**Finding the biaxial strain in the (001) plane that gives CrB (Cmcm) a target strain normal to the plane**

At which biaxial strain in the (001) plane does the strain normal to the plane of CrB (Cmcm) reach 0.97 %, within 0.09 %? Calculations with PBEsol in VASP answer this. Calculations are available only at the following settings: -1.6, -0.8, +0.8 and +1.6 %.

We start at +0.8 % and obtain -0.45 %. The value so far is too low. Since a crystal that is stretched in a plane usually gets thinner across it, the next run moves to -0.8 %, which gives 0.46 %.

A straight line through the last two runs reaches the target at about -1.70 %. The nearest available setting is -1.6 %, which gives 0.94 %. With this value inside the tolerance, no further runs are needed.